# Progress report: thickness of a film with (110) faces and the minimum direct gap of HfSiO4 (I4_1/amd)

This part concerns HfSiO4 (I4_1/amd). Using PBEsol calculations in Quantum ESPRESSO, I search for the thickness of a film with (110) faces at which its minimum direct gap is 4.50 eV, give or take 0.03 eV. My runs are restricted to 4.6, 7, 9.3 and 11.6 Å.

I started at 11.6 Å, which gives 4.60 eV.

Since the first value, taken at one end of the available settings, was too high, the remaining candidates all lie on a single side. Next comes 9.3 Å, and it gives 4.51 eV.

That is close enough to the target of 4.50 eV, and the search ends here.